The task: find, among 13 crystals of three elements, a crystal whose maximum zone-centre phonon frequency without LO shift equals 291 cm⁻¹ to within 20 cm⁻¹. PBEsol+D3(BJ)-ATM calculations in the unnamed plane-wave code handle one candidate at a time. We start from the mean nearest-neighbour distance of the candidates, which earlier calculations provide and the following table shows.

| candidate | structure | mean nearest-neighbour distance (Å) |
|---|---|---|
| ZrGeO4 | I-4m2 | 1.924 |
| Ga3AsP2 | P3m1 | 2.350 |
| MgSiAs2 | I-42d | 2.401 |
| YAlO3 | Imma | 1.944 |
| LiHO | P4/nmm | 1.291 |
| YAlO3 | I4/mcm | 1.951 |
| YAlO3 | cubic perovskite | 1.980 |
| ZrTiO4 | I-4m2 | 1.971 |
| Al3AsP2 | P3m1 | 2.364 |
| Mg4TeSe3 | Pm-3m | 2.756 |
| GeSiC2 | P-6m2 | 1.819 |
| In3AsP2 | P3m1 | 2.537 |
| GaInS2 | P-6m2 | 2.414 |

We let earlier results guide the choice: for crystals of three elements, the maximum zone-centre phonon frequency without LO shift is mostly lower where the mean nearest-neighbour distance is larger.

We start with In3AsP2, which gives 332 cm⁻¹.

That is too high, so we take a crystal with a larger mean nearest-neighbour distance: Mg4TeSe3, with 2.756 Å. It gives 295 cm⁻¹.

The result satisfies the target 291 cm⁻¹, so the search ends here. It takes two runs.